## Crystals that contain antimony: screening by maximum atomic spin moment

The question here is which of the 8 crystals that contain antimony comes to a maximum atomic spin moment of 3.53 μB, to within 0.07 μB. Calculations are done one candidate at a time, with LDA in GPAW. The calculations use structures previously relaxed with a different method, PBE. Previous calculations supply the density of states near the Fermi level of each candidate, shown in the table that follows.

| candidate | structure | DOS within 0.2 eV of the Fermi level (states/eV per atom) |
|---|---|---|
| MnPtSb | half-Heusler | 0.3 |
| FeSbAsS | P4/nmm | 0.8 |
| FePtSb | P-62m | 1.4 |
| TiMnSb2 | P-3m1 | 0.9 |
| Mn2CoCuSb2 | R3m | 0.3 |
| Mn2FeCuSb2 | R3m | 0.5 |
| MnSb | NiAs type | 1.2 |
| Co2Cu2SbAs | P4mm | 0.8 |

For crystals that contain antimony, earlier results link a higher density of states near the Fermi level to a smaller maximum atomic spin moment in most cases, so candidates were chosen with this in mind.

The search begins with MnSb, whose maximum atomic spin moment comes out at 2.84 μB. To bring the value up, a candidate with a lower density of states near the Fermi level is needed. TiMnSb2, whose density of states near the Fermi level is 0.9 states/eV per atom, gives 3.07 μB. The value is below the target, so FeSbAsS is chosen for its lower density of states near the Fermi level of 0.8 states/eV per atom. Its result is 1.70 μB. Against expectation, FeSbAsS took the result away from the target. Clearly more than density of states near the Fermi level is involved. The search proceeds with the remaining candidates. As the result falls short of the target, the next candidate has a lower density of states near the Fermi level. Mn2CoCuSb2 (0.3 states/eV per atom) yields 3.57 μB. This crystal meets the target within the tolerance, and the search finished after four runs.